### Adjusting biaxial strain in its plane to reach a set band gap for Sn2SeS (single layer)

The aim is to find the biaxial strain in its plane at which the band gap of Sn2SeS (single layer) comes to 1.013 eV, within 0.009 eV, using PBEsol calculations in FLEUR. The accessible settings are limited to 0, +0.75, +1.5 and +2.25 %, and no intermediate values can be run.

Starting at 0 %, the result is 0.926 eV. Because the opening run used the extreme setting and fell short of the target, the remaining options all lie on one side of it. Next in line is +1.5 %, with a result of 1.051 eV. From a linear estimate through the last two runs, the target lies near +1.04 %. The run at +0.75 %, the closest available, gives 1.008 eV. The search is complete, since this value is within the tolerance.